## Finding the pressure that gives SiC (zinc blende) a chosen volume per atom

Which pressure gives SiC (zinc blende) a volume per atom of 9.927 Å³? A result within 0.020 Å³ counts as a hit. Runs are made with Tersoff in LAMMPS. The runs are limited to 0, 2.5, 5, 7.5 and 10 GPa.

The first setting tried is 0 GPa. It yields 10.356 Å³. Our value is too high. It is known that pressure lowers the volume per atom. This points to 2.5 GPa as the next setting. With 2.5 GPa, the value is 10.243 Å³. A straight line through the last two runs reaches the target at about 9.5 GPa. The nearest available setting is 10 GPa. It gives 9.940 Å³. This result matches 9.927 Å³ within the tolerance. So the search is complete.